For BiSbTe2S (single layer), the biaxial strain in its plane is sought at which the band gap comes to 0.751 eV, with a tolerance of 0.007 eV. Each run is a TPSS calculation in VASP 6.6.1. All calculations start from structures relaxed beforehand with PBE. Calculations are available only at -1, -0.5, 0 and +1 %.

The first run, at 0 %, gives 0.821 eV. The result lies above the target. To find out which way to move, a second run is made at -1 %, giving 0.899 eV. From a linear estimate through the last two points, the target lies at about +0.90 %. The next run therefore uses +1 % and gives 0.751 eV. With this result inside the tolerance, the search is complete.